The task is to find the pressure giving BN (R3m) a band gap of 4.585 eV, to within 0.020 eV. Runs are done with r2SCAN+rVV10 in VASP 6.6.1. The available settings are limited to 0, 1.5, 3 and 4.5 GPa.

We start at 0 GPa and obtain 4.613 eV. Result of the first run: too high, at the end of the range of settings. The search therefore continues on the one remaining side, with 3 GPa, which gives 4.470 eV.

The target lies between the results at 0 GPa and 3 GPa, so the next run is at 1.5 GPa, between them. It gives 4.533 eV. Neither 0 GPa nor 1.5 GPa, adjacent among the available settings, comes within tolerance of the target, although 4.585 eV lies between their results. The nearer one is 0 GPa (4.613 eV). Interpolating linearly, the target would be reached at about 0.5 GPa.